Here the question is which of 9 films with (001) faces that contain palladium reaches a density of states near the Fermi level of 1.926 states/eV per atom, within 0.050 states/eV per atom. We answer it by calculating one candidate after another with r2SCAN in the unnamed code.

Earlier calculations supply the mean nearest-neighbour distance for all candidates, and the table below lists them.

| candidate | crystal structure | film | mean nearest-neighbour distance (Å) |
|---|---|---|---|
| NiPdSiGe(001) | P2_1 | 11.1 Å | 2.3693 |
| Pd4Si3Ge(001) | – | 12 Å, Ge at the surface | 2.4252 |
| AlPd16Si(001) | – | 8 Å, Si at the surface | 2.5380 |
| AlInPd16(001) | – | 8 Å, In at the surface | 2.6942 |
| V4Pd5(001) | I4/mmm | 3.7 Å | 2.4416 |
| Pd2Pt(001) | I4/mmm | 11.9 Å | 2.7510 |
| Pd(001) | fcc | 9.8 Å | 2.7471 |
| ThPd(001) | Pnma | 14.5 Å | 2.9212 |
| AlPd8(001) | I4/mmm | 5.8 Å | 2.6315 |

The search draws on a trend among films with (001) faces that contain palladium: in earlier results, those with a larger mean nearest-neighbour distance mostly show a higher density of states near the Fermi level. The first candidate is V4Pd5(001), and its density of states near the Fermi level is 1.108 states/eV per atom. To raise the result, the next candidate is Pd(001), whose mean nearest-neighbour distance of 2.7471 Å is larger. It gives 1.942 states/eV per atom. The search therefore ends with this crystal, after two runs.